# Finding a target density among crystals of three elements

Which of 11 crystals of three elements has a density of 7.417 g/cm³, within 0.300 g/cm³? The density is calculated for one candidate at a time with SevenNet-l3i5 in SevenNet. Each candidate's mean atomic mass is available in advance, as listed here.

\begin{tabular}{lr}
\hline
candidate & mean atomic mass (u) \\
\hline
CaAl2In2 (Imm2) & 64.7 \\
ZnBe2F6 (C222) & 21.9 \\
ZrMoN2 (R-3m) & 53.8 \\
BaZrO3 (P6\_3/mmc) & 55.3 \\
Ti2GaN (R3m) & 44.9 \\
AlB2N3 (Imm2) & 15.1 \\
VSi2C3 (P3m1) & 23.9 \\
CoRu2Sn (Pm-3m) & 94.9 \\
TaMo3As4 (Fmm2) & 96.1 \\
CaScAl4 (Pmma) & 32.2 \\
LaRu2Si2 (I4/mmm) & 79.4 \\
\hline
\end{tabular}

Earlier results for crystals of three elements show that those with a higher mean atomic mass mostly have a higher density. This guides the choice. Run 1 is CoRu2Sn. Its density is 10.780 g/cm³. Too high. The next choice is BaZrO3, whose mean atomic mass is lower at 55.3 u. It yields 5.746 g/cm³. A linear estimate from the last two results gives a mean atomic mass of about 68.4 u. The closest remaining candidate is CaAl2In2 (64.7 u), which yields 4.356 g/cm³. The result for CaAl2In2 moved away from the target, against the rule of thumb. Mean atomic mass alone does not decide the outcome. The search continues. To bring the value up, LaRu2Si2 is taken next, with a higher mean atomic mass of 79.4 u. It gives 7.354 g/cm³. It matches the target of 7.417 g/cm³. Search complete after four runs.